## Screening of crystals that contain aluminium for effective hole mass

Which of 14 crystals that contain aluminium has an effective hole mass of 5.04 mₑ, within 0.05 mₑ? To answer this, the effective hole mass is calculated for one candidate at a time with SCAN in VASP. Structural relaxation preceded the calculations and was carried out with r2SCAN.

Each candidate's band gap, from earlier calculations, appears in the table below.

| candidate | band gap (eV) |
|---|---|
| AlGa5In2As8 (Cm) | 0.3 |
| AlInB2P4 (Amm2) | 0.7 |
| Al3Sb2As (Cc) | 1.4 |
| Y2Sc4AlGaN8 (P1) | 1.0 |
| Al3Ga3In2As8 (C2) | 0.7 |
| YScAl4N6 (Cm) | 1.8 |
| AlInB2N4 (Cm) | 1.3 |
| AlInO3 (R-3c) | 2.7 |
| Al2Ga4SbAs3P2 (Cm) | 0.7 |
| AlGaInBP4 (Pm) | 0.9 |
| Sr2TaAlO6 (P4/mmm) | 1.4 |
| AlIn5As3P3 (P3m1) | 0.6 |
| Al3In5N8 (C2/m) | 1.6 |
| Al5GaIn2As8 (Imm2) | 1.0 |

Earlier results for crystals that contain aluminium show that those with a larger band gap mostly have a larger effective hole mass, and this guides the choice.

First in line is Y2Sc4AlGaN8. Its calculated effective hole mass is 0.53 mₑ. Too low a result leads to YScAl4N6, a candidate with a larger band gap (1.8 eV). The calculation gives 0.50 mₑ. With YScAl4N6, the value moves away from the target despite the rule of thumb, so the band gap cannot be all that counts. The search proceeds. Because the last result is too low, AlInO3 is chosen next for its larger band gap, 2.7 eV. It yields 5.02 mₑ. In total three runs were needed to find the crystal that was looked for.